**Target elastic constant C12: a search among crystals that contain sulfur**

Among 8 crystals that contain sulfur, we want one whose elastic constant C12 is 66.6 GPa, within 1.0 GPa. The elastic constant C12 is calculated for each candidate in turn, with PET-OMat-S in UPET 0.3.1. Earlier calculations give the following mean nearest-neighbour distance for each candidate.

| candidate | structure | mean nearest-neighbour distance (Å) |
|---|---|---|
| Cu5SeS4 | R3m | 2.26 |
| Mg3PbS4 | Pm-3m | 2.75 |
| Cd2Hg2SeS3 | P3m1 | 2.59 |
| MgS | wurtzite | 2.46 |
| TlFeAg2S4 | I-4 | 2.37 |
| PbSnS2 | P4/mmm | 2.96 |
| Mg3Zn3SeS5 | P3m1 | 2.40 |
| Cd5TeSe2S2 | R3m | 2.64 |

Earlier work on crystals that contain sulfur gives a useful rule of thumb: larger mean nearest-neighbour distance, mostly lower elastic constant C12. That is what steers the next pick.

Our first run is on Mg3PbS4, which gives 29.0 GPa.

Since the value is too low, we try Cu5SeS4, which has a smaller mean nearest-neighbour distance of 2.26 Å. Result: 73.3 GPa.

A linear estimate from the last two points lands at about 2.33 Å for mean nearest-neighbour distance. The closest remaining candidate is TlFeAg2S4 (2.37 Å), which gives 45.6 GPa.

Summary of where the search ended: after three runs, the results and the guiding rule point to a mean nearest-neighbour distance between 2.26 Å and 2.37 Å. None of the candidates we have not yet tried sits in that window. For reference, the nearest value we found was 73.3 GPa, for Cu5SeS4.